Among 11 crystals of four elements, the one with a band gap of 3.489 eV is to be found, to within 0.100 eV. The candidates are calculated one at a time in GPAW 26.7.0 with r2SCAN.

The formation energy of each candidate is known from earlier calculations and is listed in the following table.

| candidate | structure | formation energy (eV/atom) |
|---|---|---|
| Al6As3P2N | P31m | -0.71 |
| Sc3AgAs2Te2 | P-4m2 | -0.97 |
| AgBi3As2Te2 | P-4m2 | 0.10 |
| BaCdAsF | P4/nmm | -2.07 |
| Mg3Sb2As2P2 | P-42m | -0.19 |
| Al8Sb3As2P3 | Pm | -0.49 |
| Ge4TeSeS2 | C2/m | -0.09 |
| Y4HfTi3O14 | R-3m | -3.70 |
| BeAg2SnSe4 | I-4 | -0.45 |
| TaAlNiRu | P4mm | -0.47 |
| Cs4ZnHgCl8 | Pm | -1.83 |

Earlier results for crystals of four elements show that those with a higher formation energy mostly have a smaller band gap. This is used to guide the choice of the next candidate. To begin with, the band gap of AgBi3As2Te2 is calculated. It is 0.000 eV. The result lies below the target. For this reason BaCdAsF is taken next, as its formation energy is lower (-2.07 eV/atom). A value of 1.323 eV is obtained. This result is too low, so a crystal with a lower formation energy is chosen next: Y4HfTi3O14, whose formation energy is -3.70 eV/atom. It gives 3.437 eV. The target, 3.489 eV, is met within the tolerance, so the search ends with this crystal after three runs.